# Which of the crystals that contain copper has the wanted Fermi velocity?

We look for a crystal among 16 crystals that contain copper whose Fermi velocity is 10.140 ×10⁵ m/s, within 0.400 ×10⁵ m/s. The Fermi velocity is calculated with LDA, using VASP 6.6.1, for one candidate after the other. From earlier calculations, the candidates have the following values of volume per atom.

```
candidate	volume per atom (Å³)
InCu2Ag (F-43m)	14.7
CoCu2 (fluorite)	12.7
LaCu2 (P6/mmm)	19.1
Mg2CdCu (Heusler)	16.9
Cu2PdSn (P-6m2)	15.9
GaCuO2 (P3m1)	11.5
InCuPd2 (P4/mmm)	14.6
TiCu (CsCl type)	13.6
CuRh2 (I4/mmm)	12.6
CuO (wurtzite)	10.6
Cu3Ru (P4/mmm)	11.6
CuIr (WC type)	12.8
CuAgPtSn (F-43m)	15.6
Cu3Pd (I4/mmm)	11.8
CoNiCu (P3m1)	10.3
Cu2IN (I-4m2)	18.7
```

Among crystals that contain copper, earlier results suggest that the Fermi velocity is mostly higher when the volume per atom is larger. The search makes use of this trend.

The first candidate is CoNiCu, with a Fermi velocity of 2.986 ×10⁵ m/s.

Too low. The next choice is CuAgPtSn, with a larger volume per atom of 15.6 Å³, and it yields 10.216 ×10⁵ m/s.

This result meets the tolerance, so this crystal is the one we wanted.